## Finding a target effective electron mass among crystals that contain sulfur

In this part I wanted to find out which of 8 crystals that contain sulfur has an effective electron mass of 0.35 mₑ, within 0.01 mₑ. I calculated the effective electron mass for one candidate at a time with LDA (VWN) in FLEUR. The crystal structures used here had already been relaxed with rVV10. From earlier calculations, I already knew the minimum direct gap of each candidate. These values are listed here:

```
candidate,structure,minimum direct gap (eV)
InGeSb3S7,P3m1,0.48
GeSnS2,Pmn2_1,1.18
GeBiSb3S7,P3m1,0.36
WS2,P6_3/mmc,1.66
Mo2SeS3,P3m1,1.15
Sc2Ge2Se2S3,P3m1,0.87
Sc2Ge2S5,P-3m1,0.95
PbAs2Te2S2,R-3m,0.32
```

Since earlier results for crystals that contain sulfur show that a larger minimum direct gap mostly means a larger effective electron mass, I used the minimum direct gap to decide where to look next.

My first calculation was for Sc2Ge2Se2S3, with a result of 0.28 mₑ.

To bring the result up, I went to Sc2Ge2S5, which has a larger minimum direct gap (0.95 eV). Its result was 0.35 mₑ.

I took this crystal as the answer, having made two runs.